A bulk modulus of 43.3 GPa, within 1.0 GPa, is the target. The 10 candidates are crystals that contain antimony, and each is calculated individually with PET-MAD-S 1.6 in UPET 0.3.1.

The candidates are listed below together with their volume per atom. Each value is taken from earlier calculations.

| candidate | structure | volume per atom (Å³) |
|---|---|---|
| Al3GaSb2As2 | Cmm2 | 26.03 |
| Al12SbAsP10 | Amm2 | 21.36 |
| Ga6SbPS4 | C2/m | 18.70 |
| NaSbF4 | R-3m | 14.13 |
| BiSbTe3 | Cc | 35.42 |
| In3SbAsP | Imm2 | 29.50 |
| In4Sb2AsP | R3m | 30.85 |
| In3SbAsN | P3m1 | 25.52 |
| GaInSb2 | F-43m | 32.01 |
| Cu2AgSbS4 | I-42m | 20.85 |

Within crystals that contain antimony, earlier results show a trend. Those whose volume per atom is larger mostly have a bulk modulus that is lower. This trend guides which candidate is taken next.

The search starts with In4Sb2AsP, which gives 50.0 GPa. Since the result lies above the target, a crystal with a larger volume per atom is taken next: GaInSb2, at 32.01 Å³, which gives 43.9 GPa. With this result, the target of 43.3 GPa is met within the tolerance. The crystal sought has thus been found.